To find the biaxial strain in the (100) plane at which the minimum direct gap of WMoTe2S2 (Cm) comes to 1.04 eV, give or take 0.01 eV, I did a series of rev-vdW-DF2 runs in CP2K 2026.2. Runs are possible at -0.75, 0, +0.75 and +1.5 % and at no other settings.

The first run, at 0 %, gives 1.08 eV. Too high so far. With only one point the direction is unclear, so the second run is at +0.75 %, giving 1.04 eV. That is within the tolerance, so the search ends here.